Calculations with r2SCAN+D3(BJ) in the unnamed plane-wave code determine the biaxial strain in the (001) plane that brings the volume per atom of Ga3AlAs4 (P-4m2) to 22.695 Å³ within 0.040 Å³. The available settings are limited to -1, 0, +1 and +2 %.

The first run, at 0 %, gives 22.462 Å³.

Current value: too low. Because stretching a crystal usually gives it more volume, the search moves to +1 % and obtains 22.706 Å³. The search is complete after two runs, as this result lies within tolerance.